## Locating a target density of states near the Fermi level among films that contain zinc

The search is for a crystal among 13 films that contain zinc whose density of states near the Fermi level is 1.1 states/eV per atom, within 0.1 states/eV per atom. Candidates are calculated one at a time with r2SCAN in the unnamed code.

The table below lists the mean nearest-neighbour distance of each candidate, taken from calculations made earlier.

| candidate | crystal structure | film | mean nearest-neighbour distance (Å) |
|---|---|---|---|
| Mg2ZnSi2(001) | P2/c | 10.0 Å | 2.566 |
| Th4ZnCu(101) | – | 9 Å, Zn at the surface | 2.975 |
| Zn2AuPd(110) | Heusler | 6.6 Å | 2.634 |
| Zn3Ru(100) | I4/mmm | 3.7 Å | 2.481 |
| Hf4ZnCuPt2(110) | – | 9 Å, Zn at the surface | 2.766 |
| Ti2ZnSn(110) | Pmmm | 4.7 Å | 2.731 |
| ZnAuPd2(101) | – | 9 Å, Au at the surface | 2.580 |
| Mg2ZnAg(110) | Heusler | 7.0 Å | 2.824 |
| Lu4Zn2CuIr(10-10) | R-3m | 4.1 Å | 2.726 |
| ScZnPd(100) | Cmcm | 4.3 Å | 2.619 |
| Hf4ZnAu(110) | – | 9 Å, Zn at the surface | 2.863 |
| Mg3ZnIn2(010) | P-62m | 5.0 Å | 2.939 |
| ZnGaAu(10-10) | P-62m | 6.3 Å | 2.600 |

Earlier results for films that contain zinc show that those with a larger mean nearest-neighbour distance mostly have a higher density of states near the Fermi level. This relation guides the choice among the candidates.

The calculation for the first candidate, Hf4ZnCuPt2(110), yields 0.9 states/eV per atom.

The value falls short of the target, so the search moves to a larger mean nearest-neighbour distance, taking Hf4ZnAu(110) (2.863 Å). Its result is 1.2 states/eV per atom.

This crystal meets the target, and the search ends after two runs.